Here we search for the biaxial strain in the (11-20) plane that gives SiC (P6_3mc) a band gap of 2.021 eV, to within 0.010 eV. The calculations are done with PBE, using GPAW. Before these calculations, the crystal structures had been relaxed with PBEsol. It helps to know from the start that runs are possible only at 0, +0.8, +1.6 and +2.4 % and at no setting in between.

The first run, at +0.8 %, gives 1.925 eV.

We are too low so far. A single run does not show which way to go, so a second run at +2.4 % is needed. It gives 1.761 eV.

A linear estimate from the last two runs puts the target at about −0.14 %. The nearest setting we can use is 0 %, which gives 2.015 eV.

That result lies within the tolerance, and we can stop here. The search took three runs.